### Searching crystals of space group I-4 for a wanted band gap

Here is how I searched 11 crystals of space group I-4 for a band gap of 1.22 eV, within 0.05 eV. The runs used LDA in CP2K, one candidate at a time.

The mean atomic mass is already known for every candidate. Here it is:

\begin{tabular}{lr}
\hline
candidate & mean atomic mass (u) \\
\hline
BPS4 & 28.3 \\
Al2CdTe4 & 96.7 \\
YInAg2Te4 & 116.2 \\
CaMgGaAgSe4 & 69.7 \\
MnAlCdAgO4 & 45.8 \\
Al2HgTe4 & 109.3 \\
Ga2HgTe4 & 121.5 \\
MgZnGaAgS4 & 49.4 \\
In2HgTe4 & 134.4 \\
MgZnSiGeP4 & 39.3 \\
ZnGa2Te4 & 102.2 \\
\hline
\end{tabular}

Among crystals of space group I-4, a higher mean atomic mass mostly goes with a smaller band gap. That guides the choice here.

MgZnGaAgS4 came first, with a result of 1.62 eV. The value was too high, so the next candidate needed a higher mean atomic mass. CaMgGaAgSe4 has 69.7 u. Its result was 1.25 eV. That matches 1.22 eV within the tolerance. This is the one. It took two runs.